The task is to find, among 11 crystals that contain silver, a crystal whose longitudinal speed of sound is 3.50 km/s to within 0.07 km/s. The longitudinal speed of sound is computed with SevenNet-l3i5 in SevenNet, one crystal after another.

Earlier calculations give the volume per atom of each candidate, as listed in the table below.

```
candidate    structure  volume per atom (Å³)
Li3Ag         P6_3/mmc                16.994
Ag3Bi2SbS6       P-3m1                22.284
CoAgBi4         P2_1/c                25.849
GaAg6Sb           Pmm2                18.901
Cu3Ag2            R-3m                14.448
Zr4Ti4Ag3Hg       I4mm                19.692
CuAgIrRu          P4mm                14.799
Ag2Sb8O21         C2/m                12.040
AgIrW2            Pmm2                15.865
LiTaNbAgO6          R3                12.065
NbAgRu2        Heusler                16.031
```

In earlier work on crystals that contain silver, crystals with a larger volume per atom mostly had a lower longitudinal speed of sound. We rely on this trend, within crystals that contain silver, to pick the next candidate.

1. The first calculation, for Ag2Sb8O21, gives 5.90 km/s.
2. The value exceeds the target, so Ag3Bi2SbS6, with a larger volume per atom of 22.284 Å³, comes next and gives 3.52 km/s.

That makes it the crystal we set out to find.